### Effective hole mass of LiLa2RuO6 (P2_1/c) as a function of biaxial strain in the (010) plane

The search described here concerns the biaxial strain in the (010) plane at which the effective hole mass of LiLa2RuO6 (P2_1/c) attains 2.22 mₑ, allowing a deviation of 0.01 mₑ. It relies on calculations with PBE, run in Quantum ESPRESSO. Calculations can be performed only at the following settings: -2.25, -1.5, -0.75 and 0 %.

An initial calculation at 0 % yields 2.27 mₑ.

A result above the target at the outermost setting leaves only one direction open for the search. The calculation proceeds to -1.5 %, which gives 2.20 mₑ.

The last two runs, joined by a straight line, indicate the target at roughly -1.07 %. The closest setting that can be used is -0.75 %, where the result is 2.23 mₑ.

The target is thereby reached within the tolerance, and the search closes after three runs.

The runs described above are listed in the following table in the order in which they were carried out.

| strain (%) | hole mass (mₑ) |
|---|---|
| 0 | 2.27 |
| -1.5 | 2.20 |
| -0.75 | 2.23 |